**Going through crystals that contain cadmium to hit a chosen Young's modulus**

Here we have 10 crystals that contain cadmium, and we want the one whose Young's modulus is 79.17 GPa, within 2.00 GPa. We'll compute Young's modulus candidate by candidate with Stillinger-Weber in LAMMPS.

Earlier calculations give us the mean nearest-neighbour distance for each candidate, listed here:

| candidate | mean nearest-neighbour distance (Å) |
|---|---|
| Cd2HgTe2Se (I-4m2) | 2.720 |
| Zn4CdSe2S3 (Cm) | 2.394 |
| Zn3Cd2TeS4 (R3m) | 2.432 |
| HgCdTe2 (P-4m2) | 2.800 |
| ZnCd3SeS3 (Cm) | 2.457 |
| Zn2Cd3Te5 (R3m) | 2.709 |
| Cd2SeS (Pmn2_1) | 2.551 |
| Cd4TeSeS2 (Pm) | 2.571 |
| Zn3CdTeSe2S (Pmm2) | 2.456 |
| Zn4CdTe4S (Imm2) | 2.547 |

For crystals that contain cadmium, a larger mean nearest-neighbour distance has mostly gone with a lower Young's modulus in earlier results, so that's a useful guide here.

We start with ZnCd3SeS3, and its Young's modulus comes out at 95.62 GPa. Too high. Next is Cd4TeSeS2, whose mean nearest-neighbour distance is larger at 2.571 Å, and it gives 78.38 GPa. This one meets the target of 79.17 GPa within the tolerance, which makes it the crystal we were after.